The task is to find, among 9 crystals of four elements, a crystal whose longitudinal speed of sound is 5.104 km/s, allowing a deviation of 0.090 km/s. We calculate the candidates one after another with SevenNet-l3i5 in SevenNet 0.13.0.

Before we begin, we collect the known values of mean atomic mass for all candidates in a table.

| candidate | mean atomic mass (u) |
|---|---|
| Ta2NbV2C5 (Immm) | 62 |
| MnFeNi9Pt (Amm2) | 70 |
| VWCN (Pmm2) | 65 |
| Hf2TiNbN4 (I-4m2) | 69 |
| MnCoNi3Pd3 (Pmm2) | 76 |
| Al2Mo4CN (P-3m1) | 58 |
| YSc2In2N5 (Cmmm) | 48 |
| VFeIrGe (F-43m) | 93 |
| Mg4SiGeO8 (P3m1) | 23 |

Within crystals of four elements, earlier results show that the longitudinal speed of sound is mostly lower when the mean atomic mass is higher. This observation guides the choice that follows. We begin with Al2Mo4CN. Its longitudinal speed of sound comes out as 5.922 km/s. This is too high, so we next choose a crystal with a higher mean atomic mass: MnCoNi3Pd3, whose mean atomic mass is 76 u. It gives 5.060 km/s. This crystal meets the target within the tolerance, which concludes the search.